## Finding the pressure at which SrTe (rock salt) reaches a target lattice parameter a

We sought the pressure at which the lattice parameter a of SrTe (rock salt) reaches 6.63 Å, within 0.01 Å, using PET-MAD-S 1.6 calculations in UPET 0.3.1. Only the settings 0, 1, 2 and 4 GPa are accessible in the present set of runs.

We started at 0 GPa, which gives 6.69 Å. At this stage the result was too high. It is known that pressure usually shortens the lattice parameters, so 2 GPa was chosen next, giving 6.58 Å.

From a straight line through the two most recent points, the target lies at roughly 1.1 GPa. At 1 GPa, the closest setting available, we obtain 6.63 Å. This lies within the tolerance, and the search for 6.63 Å ended after three runs.